### Volume per atom of AlPt (P2_13) as a function of pressure

At which pressure does the volume per atom of AlPt (P2_13) reach 14.090 Å³, within 0.030 Å³? We answer this with calculations using LDA in GPAW 26.7.0. For this question, the set of allowed settings is fixed: 0, 2.5, 5 and 7.5 GPa.

We start at 5 GPa. The result is 13.837 Å³. At this point the result is too low. It is known that pressure lowers the volume per atom. Applying this, the next setting is 2.5 GPa, and the run gives 13.989 Å³. A straight line through the last two runs reaches the target at about 0.8 GPa. The nearest available setting is 0 GPa, and it gives 14.150 Å³. Settings 0 GPa and 2.5 GPa bracket the target of 14.090 Å³, yet both results lie outside the tolerance, and no setting exists between them. The best available result is therefore 14.150 Å³, obtained with 0 GPa. Drawing a straight line between the two results gives about 0.9 GPa as the point where the target would be reached.

The following table summarizes every run above, listed in the sequence in which it was done.

| pressure (GPa) | volume per atom (Å³) |
|---|---|
| 5 | 13.837 |
| 2.5 | 13.989 |
| 0 | 14.150 |